The aim is to find, among 15 crystals of space group P6_3/mmc, one whose density is 5.94 g/cm³ to within 0.30 g/cm³. Each candidate is calculated in turn with HSE06, using the unnamed plane-wave code.

We already have the mean atomic mass for all candidates, as listed below.

| candidate | mean atomic mass (u) |
|---|---|
| IrRu3 | 123.9 |
| Ni3Sn | 73.7 |
| SrNiS3 | 48.5 |
| BaAgP | 92.1 |
| AlAgO2 | 41.7 |
| Ta2Al3Rh | 91.0 |
| BaO | 76.7 |
| Al3Pt | 69.0 |
| InAuO2 | 85.9 |
| Ni3Ge | 62.2 |
| SrRhAs | 88.5 |
| Nb2Al3Ni | 54.2 |
| Ni3Si | 51.0 |
| LuTaN2 | 96.0 |
| ZrNi2Sn | 81.8 |

Earlier results for crystals of space group P6_3/mmc show that those with a higher mean atomic mass mostly have a higher density, which helps choose where to look next. First up is Ta2Al3Rh, with a density of 9.96 g/cm³. The value lies above the target, and Al3Pt, whose mean atomic mass of 69.0 u is lower, is tried next. The result is 7.25 g/cm³. A straight line through the last two results puts the target at a mean atomic mass of about 58.4 u. Of the candidates left, Ni3Ge comes nearest (62.2 u), and it gives 9.39 g/cm³. This time the rule of thumb did not hold: Ni3Ge took us further from the target. So the mean atomic mass is not all that matters here. The search goes on. Being too high, this points towards a lower mean atomic mass. The candidate SrNiS3, with a mean atomic mass of 48.5 u, gives 3.95 g/cm³. The linear estimate from the last two results is a mean atomic mass of about 53.5 u. We take Nb2Al3Ni, at 54.2 u the nearest one left, and get 6.13 g/cm³. So this is the one, and no further candidates need checking.